We want the biaxial strain in the (001) plane at which CrFeNi2 (Pmmm) has a density of 8.026 g/cm³, to within 0.010 g/cm³. The runs below use MEAM in LAMMPS. For this question, the choice is limited to -1.6, -0.8, 0, +0.8 and +1.6 %, since those are the only settings at which runs are possible.

At +0.8 %, the result is 8.104 g/cm³. At this point the result is too high. It is known that stretching a crystal usually lowers its density. Following that, the next run uses +1.6 %, and the value there is 8.031 g/cm³. With 8.031 g/cm³ at +1.6 %, the value is close enough to 8.026 g/cm³, and the search ends.